This record asks which of 11 crystals that contain aluminium has a band gap of 2.38 eV, to within 0.09 eV. The band gap is calculated for one candidate at a time with PBEsol in Quantum ESPRESSO 7.5.

Values of formation energy from earlier calculations are listed for every candidate below.

| candidate | formation energy (eV/atom) |
|---|---|
| Ti2AlCo4Ag (Cmmm) | -0.3005 |
| Y2ScAlO6 (P4/mmm) | -3.2056 |
| AlGaSeS2 (Cm) | -0.7655 |
| Al2B3As5 (R3m) | 0.0382 |
| AlGaIn3P5 (R3m) | -0.2940 |
| AlGa5Sb3N3 (R3) | 0.1015 |
| Al5InN6 (R3) | -1.2229 |
| Al2GaInSe6 (R3) | -0.6099 |
| YAl5N6 (P2/m) | -1.2896 |
| Al7As6P (R3m) | -0.4527 |
| Al6As2PN3 (Cm) | -0.7073 |

The choice was guided by earlier results for crystals that contain aluminium: where the formation energy is higher, the band gap is mostly smaller.

A first calculation for Al2GaInSe6 returns 0.17 eV.

Too low. Moving to a lower formation energy, the search takes YAl5N6, at -1.2896 eV/atom, which returns 1.85 eV.

To bring the value up, a candidate with a lower formation energy is needed. Y2ScAlO6, whose formation energy is -3.2056 eV/atom, gives 2.36 eV.

That matches 2.38 eV closely enough, so the search stops after three runs.